Searching among point defects in crystals that contain gallium for a chosen maximum gap near the Fermi level

The question is which of 11 point defects in crystals that contain gallium has a maximum gap near the Fermi level within 0.070 eV of 1.498 eV. Calculations with r2SCAN in VASP are made for one candidate after another.

Earlier calculations provide the distance to the site's neighbours of the candidates. The following table summarises them.

| candidate | crystal structure | defect | mean distance to neighbours (Å) |
|---|---|---|---|
| ZnGaPS | R3m | As-doped, cell of 28 atoms | 2.3855 |
| AlGa5N6 | R3 | C-doped, cell of 48 atoms | 1.9609 |
| ScAlGa2In2N6 | Cm | Se-doped, cell of 36 atoms | 2.5447 |
| GaAlSb2 | Cm | 6.25% Si | 2.4417 |
| AlGaTe2 | – | 20% Pb, sheet | 3.0312 |
| AlGa2Sb3 | Cm | 16.7% Te | 2.7648 |
| AlGa3Sb4 | Pmm2 | Sn-doped, cell of 32 atoms | 2.6267 |
| AlGaInSb3 | Cm | Sn-doped, cell of 24 atoms | 2.8799 |
| Al2GaIn2P5 | R3m | Sb-doped, cell of 30 atoms | 2.6133 |
| GaAlAs2 | R3m | 12.5% Sn | 2.6212 |
| GaBN2 | P3m1 | Pb-doped, cell of 48 atoms | 2.1556 |

Within point defects in crystals that contain gallium, earlier results show a trend. Those whose distance to the site's neighbours is larger mostly have a maximum gap near the Fermi level that is smaller. This trend guides which candidate is taken next.

The first calculation is for AlGa2Sb3 with 16.7% Te. It yields a maximum gap near the Fermi level of 0.499 eV. A result that is too low calls for a smaller distance to the site's neighbours. The candidate As-doped ZnGaPS has 2.3855 Å. It yields 2.143 eV. A straight line through the last two results puts the target at a distance to the site's neighbours of about 2.5343 Å. Of the crystals left, Se-doped ScAlGa2In2N6 comes nearest (2.5447 Å) and gives 1.487 eV. This crystal is therefore the one that was sought.